Calculations with PET-OMAD-S, performed in UPET 0.3.1, are used to determine the biaxial strain in the (10-10) plane at which Y3ScO6 (R3) attains a mean nearest-neighbour distance of 2.1512 Å, within 0.0004 Å. The admissible settings for a run are limited to -0.5, 0, +0.5 and +1 %.

Starting at 0 %, the calculation gives 2.1562 Å. At this stage the result was too high. It is known that stretching a crystal usually moves its atoms apart. Accordingly, the search moved to −0.5 %, where the calculated value was 2.1514 Å. This result lies within the tolerance, and the search ended.